The task was to find the share of Te replaced by Bi at which the maximum gap near the Fermi level of BeTe (wurtzite) reached 0.446 eV, within 0.100 eV. This was determined with r2SCAN calculations in VASP. Before these calculations, all structures were relaxed with PBEsol. Runs were restricted to 0, 5.56, 12.5 and 25 %.

At 5.56 %, the initial run yielded 2.143 eV. The first value was above the target. A probe at 0 % was made next and yielded 2.521 eV.

By linear estimate from the two latest runs, the target lay near 30.5 %. The next run used 25 % and gave 0.400 eV. The tolerance was met, and the search ended here.